Locating the biaxial strain in the (0001) plane at which ZnSnO3 (R32) reaches a target minimum direct gap

Target: a minimum direct gap of 1.101 eV for ZnSnO3 (R32), within 0.007 eV. Variable: biaxial strain in the (0001) plane. Method: PBE in VASP. The available settings are limited to -2.4, -1.2, 0, +1.2 and +2.4 %.

The search begins at +2.4 %, with a result of 1.010 eV.

The first run used the setting at one end of the range, and its value came out too low. That leaves only the settings on one side, so 0 % is tried next. It gives 1.104 eV.

This is within tolerance. The search ends.

By interpolation, the value 1.101 eV is reached at about +0.08 %.